### A worked example: the lattice parameter b of TaAsO4 (Pnna) as a function of the share of As replaced by Sb

Using MACE-MPA-0 in MACE, we will search for the share of As replaced by Sb at which the lattice parameter b of TaAsO4 (Pnna) comes to 11.94 Å, allowing a deviation of 0.01 Å. For this question, the allowed settings are 0, 25, 50, 75 and 100 %. A run at any other setting is not possible.

At 100 %, the first run comes out at 12.05 Å. The first run already used a setting at the end of the range, and its value came out too high. That leaves only the settings on one side of it, so the next run uses 75 %. It gives 11.98 Å. A straight line through the last two runs reaches the target at about 61 %. The nearest available setting is 50 %, which gives 11.92 Å. Neighbouring settings 50 % and 75 % bracket the target of 11.94 Å, yet neither comes within the tolerance, so no setting works here. Of the two, 50 % comes closest, giving 11.92 Å. Drawing a straight line between the two results, we would reach the target at about 58 %.